For CaO (rock salt), the biaxial strain in the (110) plane is varied until the minimum direct gap reaches 3.94 eV within 0.01 eV, with each run calculated by PBEsol in CP2K 2026.2. The choice is limited to -3.6, -2.4, -1.2 and 0 %, because runs were possible only at these settings.

At 0 %, the first calculation gives 4.08 eV.

With the first run at the limit of the range and its value too high, only the settings on the far side were left to try. −2.4 % came next and gave 3.94 eV.

The difference from the target is within the tolerance, and the search was complete after two runs.